We determine the pressure for which the density of states near the Fermi level of CdO (CsCl type) comes to 0.26 states/eV per atom, within 0.01 states/eV per atom, by a sequence of calculations with r2SCAN-L in VASP. At settings other than 0, 3, 6 and 12 GPa, no runs could be done.

The first run, at 0 GPa, gives 0.36 states/eV per atom. At the outermost setting the first result exceeds the target. The remaining candidates all lie on one side of it, so 3 GPa follows, with the result 0.33 states/eV per atom. By a linear estimate based on the last two runs, the target lies at about 10.0 GPa. The next run is therefore at 12 GPa, with the result 0.26 states/eV per atom. The deviation from the target is now within the tolerance, and the search is concluded.